# Tuning the lattice parameter a of Pt2Si (I4/mmm) by share of Si replaced by Ge

Goal: find the share of Si replaced by Ge that brings the lattice parameter a of Pt2Si (I4/mmm) to 3.961 Å, give or take 0.002 Å. Method: r2SCAN+D3(BJ)-ATM, code: the unnamed code. Runs are possible only at 0, 25, 50, 75 and 100 %.

Starting point: 100 %, which gives 3.968 Å. Because the first run already used an extreme setting and its value was too high, the search can only move in one direction. We tried 75 % next, which gives 3.964 Å. A linear estimate from the last two runs points to about 56 %. We run at the closest available setting, 50 %, and get 3.956 Å. We stop here with no setting that works. The results for 50 % and 75 % lie on either side of 3.961 Å, and these two settings are next to each other, so there is nothing in between to try. Neither is within the tolerance. The closest is 75 %, giving 3.964 Å, and a straight line between the two results crosses the target at about 66 %.

For reference, here are all the runs from this entry, in the order they were done.

| share replaced (%) | a (Å) |
|---|---|
| 100 | 3.968 |
| 75 | 3.964 |
| 50 | 3.956 |